Among 9 crystals of four elements, the one with a band gap of 0.76 eV is to be found, to within 0.06 eV. The candidates are calculated one at a time in VASP with r2SCAN+rVV10. Before these calculations, the crystal structures had been relaxed with r2SCAN.

The table below gives the known mean atomic mass of all candidates.

```
candidate           mean atomic mass (u)
TaWSiC (R3m)                       101.2
Sr2InPO6 (P4/mmm)                   41.7
GaCuHg2S4 (I-4)                     82.8
TiNb4CN4 (C2/m)                     48.8
Ga2In4As3P3 (P3m1)                  76.4
Si2GeSnO8 (P3)                      31.3
YScIn2N4 (I-4m2)                    52.4
NbW2Si3Ge3 (I4mm)                   84.7
CoNiPd2Si4 (Pm)                     55.4
```

Among crystals of four elements, a higher mean atomic mass has mostly been found together with a smaller band gap in earlier results. The search is guided by this rule.

The first candidate is TiNb4CN4, for which a band gap of 0.00 eV is obtained.

This result is too low, so a crystal with a lower mean atomic mass is chosen next: Si2GeSnO8, whose mean atomic mass is 31.3 u. It gives 4.06 eV.

From the last two results, a straight line suggests a mean atomic mass of about 45.5 u. The candidate closest to this is Sr2InPO6, with 41.7 u, and a value of 0.72 eV is found.

Since the result is close enough to the target, 0.76 eV, this crystal is taken as the answer.